**Finding the pressure that gives SrBi2O6 (P-31m) the wanted lattice parameter c**

This memo tracks a search on SrBi2O6 (P-31m). The pressure is varied until the lattice parameter c is 5.1384 Å within 0.0200 Å. All runs use r2SCAN in VASP. Runs are possible at 0, 2.5, 5 and 7.5 GPa only.

Start at 0 GPa. Result: 5.3676 Å.

It is known that pressure usually shortens the lattice parameters. The value is too high, so 2.5 GPa is the next setting. It gives 5.2429 Å.

A straight line through the last two runs reaches the target at about 4.6 GPa. The nearest available setting is 5 GPa. It gives 5.1320 Å.

That meets the target of 5.1384 Å within the tolerance. No further runs are needed.